The aim here is to find the biaxial strain in the (0001) plane at which the density of MgTi4O8 (R-3m) reaches 3.74 g/cm³, within 0.01 g/cm³. The calculations use MACE-MPA-0 in MACE. Only the settings -1.6, -0.8, 0, +0.8 and +1.6 % were available for the calculations.

Our first run is at 0 %, and it comes out at 3.78 g/cm³. The value so far is too high. Since stretching a crystal usually lowers its density, the next setting should lie on the side that corrects this, so we try +0.8 %, which gives 3.74 g/cm³. That is close enough to the target of 3.74 g/cm³, and the search stops after two runs.